The aim is to find the biaxial strain in the (0001) plane that brings the mean nearest-neighbour distance of Cd2HgSeS2 (P3m1) to 2.529 Å, to within 0.001 Å. Calculations use PBEsol in VASP 6.6.1. The available settings are -2.4, -1.6, -0.8 and 0 %, and runs are limited to these.

First, at -0.8 %: 2.543 Å. It is known that stretching a crystal usually moves its atoms apart. As the current value is too high, the search moves to -2.4 % and obtains 2.529 Å. Since this falls within the tolerance, no further run is needed.